Goal: a Fermi velocity of 7.32 ×10⁵ m/s (within 0.02 ×10⁵ m/s) for CuPd2Sn (P4/mmm), reached by changing the pressure. Calculations were done with r2SCAN in the unnamed plane-wave code. Calculations could be set up at 0, 2, 4 and 6 GPa and at no other settings.

The first run, at 0 GPa, gave 6.99 ×10⁵ m/s. After the first run at the end of the range gave too low a value, the only settings left were on one side of it. We ran 2 GPa next. The result was 7.11 ×10⁵ m/s.

A straight line through the last two runs reached the target at about 5.5 GPa. The nearest available setting was 6 GPa, which gave 7.33 ×10⁵ m/s. The value was within the tolerance, so we stopped after three runs.